### Effect of biaxial strain in the plane normal to [001] on the volume per atom of Mg2Sn (Fm-3m)

The question is at which biaxial strain in the plane normal to [001] the volume per atom of Mg2Sn (Fm-3m) reaches 25.32 Å³, within 0.06 Å³. We answer it with LDA calculations in the unnamed code. Keep in mind that the calculations are available at -1.5, -1, -0.5, 0, +2, +2.5 and +3 % and at no other settings.

Run 1 is at 0 % and yields 24.66 Å³. The current value is too low, and stretching a crystal usually gives it more volume. This points to +2.5 % as the next setting. The run gives 25.43 Å³. Fitting a straight line to the last two runs gives about +2.14 %. The nearest available setting, +2 %, yields 25.28 Å³. That meets the target within the tolerance, which ends the search after three runs.